Crystals of three elements: selection by electronic permittivity

Search among 14 crystals of three elements for an electronic permittivity of 1.787 (tolerance 0.200). Each candidate run separately, PBE in the unnamed code. From earlier calculations, minimum direct gap is already available for each candidate:

```
candidate                  minimum direct gap (eV)
KInF4 (I-4m2)                                  4.0
YPS4 (I-4)                                     2.0
Mg3TeS2 (P3m1)                                 1.3
K2SiF6 (Fm-3m)                                 7.2
Cs2ZrCl6 (Fm-3m)                               3.7
Al3BN4 (Cmc2_1)                                3.9
ZrSiO4 (F-43m)                                 4.9
MgGeP2 (Pna2_1)                                1.6
Rb3Na2Br5 (I4/mmm)                             3.8
Na3SI (Pm-3m)                                  2.5
GaAl3N4 (P-43m)                                3.3
YAl2N3 (P3m1)                                  2.6
CsGaF4 (I-4m2)                                 5.6
RbZnF3 (cubic perovskite)                      4.9
```

The choice of candidates relies on earlier results for crystals of three elements, in which a larger minimum direct gap has mostly come with a lower electronic permittivity. The first candidate, ZrSiO4, gives 2.317. Too high, so the search moves to a larger minimum direct gap. CsGaF4, with 5.6 eV, gives 1.985. CsGaF4: 1.985. Meets 1.787. Done after two runs.